# Setting the mean nearest-neighbour distance of MgSe (rock salt) by adjusting the pressure

The aim is to find the pressure at which the mean nearest-neighbour distance of MgSe (rock salt) equals 2.71 Å to within 0.01 Å. I use r2SCAN calculations carried out with VASP 6.6.1. I could only run calculations at 0, 1.5, 3, 4.5 and 6 GPa, so the answer is restricted to these settings.

I begin at 0 GPa, where I find 2.73 Å. At this point my result was too high. It is known that pressure usually brings the atoms closer together, so the next setting I chose was 1.5 GPa, and it yielded 2.71 Å. This is close enough to 2.71 Å to meet the tolerance, and I stopped there.